For YZn (CsCl type), the question is which pressure yields a mean nearest-neighbour distance of 3.0095 Å within 0.0040 Å. Calculations with PBE, carried out in GPAW, provide the answer. Calculations are available only at the following settings: 0, 2, 4 and 6 GPa.

A first calculation at 0 GPa gives a value of 3.0944 Å. The current value is too high, and the physics offers a clear guide here: pressure usually brings the atoms closer together. Following this, the search turns to 4 GPa, where the value is 3.0349 Å. A straight line through the last two runs reaches the target at about 5.7 GPa. The nearest available setting is 6 GPa, which gives 3.0097 Å. The value falls within the tolerance, and the search stops here, having used three runs.